Choice of biaxial strain in the (010) plane for a target minimum direct gap in NaLiIr2O4 (P2/m)

At what biaxial strain in the (010) plane does NaLiIr2O4 (P2/m) have a minimum direct gap of 1.58 eV, to within 0.02 eV? I find out with calculations in VASP, using PBE. Only the settings -2.4, -1.2, 0, +1.2 and +2.4 % are open to calculation.

A first calculation at 0 % yields 1.42 eV. The value is below the target. A single run does not tell me the direction, so I try +1.2 % next and get 1.35 eV.

Drawing a straight line through the two latest results, I expect the target at roughly -2.7 %. The nearest setting I can use is -2.4 %. It gives 1.57 eV. With this value inside the tolerance, the search is complete after three runs.